## Films that contain fluorine: screening by ionisation energy

The question considered here is which of 9 films that contain fluorine has an ionisation energy of 7.20 eV, within 0.10 eV. The ionisation energy is calculated for one candidate at a time with PBEsol in the unnamed plane-wave code.

Listed below is the mean nearest-neighbour distance of each candidate, as found in earlier calculations.

| candidate | crystal structure | film | mean nearest-neighbour distance (Å) |
|---|---|---|---|
| LiF(110) | rock salt | 9.9 Å | 1.94 |
| K2TiF6(10-10) | P-3m1 | 4.9 Å | 2.06 |
| SrPbF4(110) | – | 8 Å, Pb at the surface | 2.40 |
| BaNiF6(11-20) | R-3m | 7.3 Å | 1.90 |
| Ca6Pb4S5F10(11-20) | – | 10 Å, Pb at the surface | 2.37 |
| LaOF(0001) | R-3m | 13.4 Å | 2.43 |
| MgFeF4(100) | Cmmm | 6.7 Å | 1.96 |
| Sr2Fe2Se2OF2(100) | I4/mmm | 4.0 Å | 2.29 |
| BaMgF4(010) | Cmc2_1 | 14.6 Å | 2.07 |

For films that contain fluorine, previous results indicate that the ionisation energy is mostly lower where the mean nearest-neighbour distance is larger. The choice of the next candidate is based on this trend.

The first calculation concerns MgFeF4(100), and the result is 5.54 eV.

Since the value is too low, BaNiF6(11-20) is calculated next, its mean nearest-neighbour distance (1.90 Å) being smaller. The result is 8.43 eV.

A straight line through the last two results places the target at a mean nearest-neighbour distance of about 1.93 Å. Of the remaining candidates, LiF(110) comes nearest (1.94 Å), and it gives 7.18 eV.

The search thus ends with this crystal, whose value matches the target of 7.20 eV within the tolerance.